This part looks for a crystal among 8 crystals of space group Cm whose minimum direct gap is 2.46 eV, with a tolerance of 0.20 eV. Candidates are calculated one after the other with PBE0@PBE, using GPAW. The crystal structures used here had been relaxed beforehand with a different method, r2SCAN.

The following table gives the mean atomic mass of all candidates, which is known beforehand.

\begin{tabular}{lr}
\hline
candidate & mean atomic mass (u) \\
\hline
Al3SbAs2 & 58.76 \\
ZnCdSe2 & 83.93 \\
Al2GaInN4 & 36.82 \\
BaMgCl2F2 & 45.09 \\
BaMgBr2F2 & 59.91 \\
BaMgI2F2 & 75.57 \\
GaAlN2 & 31.18 \\
Ge3Sn2Te3S2 & 90.22 \\
\hline
\end{tabular}

For crystals of space group Cm, previous calculations suggest that a higher mean atomic mass usually goes together with a smaller value of the minimum direct gap. The search made use of this trend.

1. The search starts with BaMgBr2F2, which gives 6.19 eV.
2. This is too high, so the next candidate has a higher mean atomic mass: ZnCdSe2, with 83.93 u. It gives 2.40 eV.

Since this lies within the tolerance, this crystal is the one being searched for.